The question is at which pressure the lattice parameter a of Ru3Mo2 (P3m1) reaches 2.715 Å, within 0.002 Å. We answer it with PBEsol calculations in VASP 6.6.1. No settings other than 0, 4, 8 and 12 GPa can be used for a run.

We start at 12 GPa and obtain 2.695 Å. Known from physics: pressure usually shortens the lattice parameters. With the current value too low, the search moves to 4 GPa and obtains 2.716 Å. This lies within the tolerance around the target of 2.715 Å, so the search ends after two runs.